This section records a search for the biaxial strain in the (0001) plane that brings the minimum optical phonon frequency of AlN (wurtzite) to 179 cm⁻¹, with a tolerance of 1 cm⁻¹. All runs use MEAM in LAMMPS. Calculations are available only at the following settings: -1.5, -1, -0.5 and 0 %.

Starting at 0 %, the result is 195 cm⁻¹. The first run was made at a setting at one end of the range, and its value was too high, so only settings on one side remain. The next run therefore uses -0.5 %, which gives 189 cm⁻¹. A linear estimate from the last two runs puts the target at about -1.33 %. The closest setting available is -1.5 %, and it gives 176 cm⁻¹. With the target bracketed by -1.5 % and -0.5 %, the next setting is -1 %, which lies between them. The value there is 183 cm⁻¹. No setting meets the tolerance. The neighbouring settings -1.5 % and -1 % give results on either side of the target of 179 cm⁻¹, but neither is close enough. The nearer is -1.5 %, at 176 cm⁻¹, and linear interpolation between the two places the target at about -1.29 %.